**Finding the right strain along [1-100] under uniaxial stress for a target mean nearest-neighbour distance in SiGe (wurtzite)**

At which strain along [1-100] under uniaxial stress does the mean nearest-neighbour distance of SiGe (wurtzite) come to 2.468 Å, within 0.001 Å? I tried to answer this with GFN1-xTB calculations in tblite 0.8.0. I could only run the calculations at -2, -1, 0, +1 and +2 %, so the answer has to come from those settings.

The first calculation, at 0 %, comes out at 2.465 Å. So far the value was too low. It is well established that stretching a crystal usually moves its atoms apart, so the next setting to try was +1 %, and it gave 2.468 Å. Since this is within the tolerance, there was no need for another run.